### A search among crystals of space group Cmc2_1 for a given minimum direct gap

Which of 8 crystals of space group Cmc2_1 has a minimum direct gap of 1.62 eV, within 0.20 eV? The minimum direct gap is calculated for one candidate at a time with r2SCAN+D3(BJ)-ATM in the unnamed code. For each candidate, the mean nearest-neighbour distance is already known from earlier calculations. The values follow.

```
candidate	mean nearest-neighbour distance (Å)
GaInO3	1.9096
Sr2ZnAsP	2.7149
GaInTe3	2.6765
K2S3	2.5097
HC2N3	1.3082
NaGe2N3	1.9075
BaZnF4	2.1026
GaInS3	2.3287
```

In crystals of space group Cmc2_1, mean nearest-neighbour distance and minimum direct gap mostly move in opposite directions, according to earlier results. So a larger mean nearest-neighbour distance points to a smaller minimum direct gap. This guides the choice. NaGe2N3 goes first and gives 3.30 eV. This is above the target. A candidate with a larger mean nearest-neighbour distance is needed, and GaInS3 (2.3287 Å) is chosen. It gives 2.43 eV. The result is above the target, so a crystal with a larger mean nearest-neighbour distance comes next. This is GaInTe3, with 2.6765 Å. Its result is 0.91 eV. By a straight line through the last two results, the target lies near a mean nearest-neighbour distance of 2.5140 Å. K2S3 comes closest among the rest (2.5097 Å) and gives 1.65 eV. This crystal is the one sought. No further candidates need checking.